### Locating the strain along [1-100] under uniaxial stress at which Mn2Sn (P6_3/mmc) attains a given transverse strain

Calculations with PBE in GPAW are used to locate the strain along [1-100] under uniaxial stress at which the transverse strain of Mn2Sn (P6_3/mmc) reaches -0.295 % to within 0.030 %. Runs are limited to -1, -0.5, +0.5 and +1 %, and no intermediate settings are available.

The first run, at -1 %, gives 0.318 %. So far the value is too high. It is known that a crystal that is stretched in one direction usually shrinks across it. The search therefore moves to +0.5 %, which gives -0.155 %. Drawing a straight line through the two most recent points gives about +0.94 % for the target. The closest setting we can use is +1 %, and it yields -0.309 %. The result is within the tolerance of the target value, so no further runs are needed.